## Search over biaxial strain in the (10-10) plane for a wanted volume per atom of NbVPC (P-6m2)

What biaxial strain in the (10-10) plane brings the volume per atom of NbVPC (P-6m2) to 11.762 Å³, within 0.020 Å³? This was settled by calculations with PBEsol, using GPAW 26.7.0. No runs can be made at settings other than -2.4, -1.6, -0.8 and 0 %.

At −1.6 %, the first run gave 11.868 Å³.

So far the value is too high. The next setting, −2.4 %, was picked on the side indicated by the fact that stretching a crystal usually gives it more volume, and it gave 11.758 Å³.

With this result the target of 11.762 Å³ is reached within the tolerance, and the search was ended after two runs.